## Finding the thickness of a hydrogen-capped film with (100) faces at which SiSn (Pmma) reaches a chosen minimum direct gap

The aim here is to find the thickness of a hydrogen-capped film with (100) faces at which the minimum direct gap of SiSn (Pmma) reaches 1.9 eV, within 0.1 eV. This is done with calculations using LDA in GPAW. For the relaxation of the crystal structures, PBE was used, a different method from the one behind these values. No settings other than 4.2, 6.3, 8.4 and 10.5 Å can be used in the calculations.

A first run is made at 10.5 Å, and it gives 1.0 eV. Since the first result was too low and it came from the setting at the very end of the range, the search had to move in the only direction left. This led to 8.4 Å, which gave 1.2 eV. The result is closer but still short of the target, so the next run is at 6.3 Å, further in the same direction. It gives 1.4 eV. The last step went the right way but not far enough, so the next run goes further, to 4.2 Å. This gives 1.9 eV. Since this lies within the tolerance, no further runs are needed.

For reference, the runs described so far are summarised below in the order in which they were done.

```
thickness (Å)  minimum direct gap (eV)
10.5                               1.0
8.4                                1.2
6.3                                1.4
4.2                                1.9
```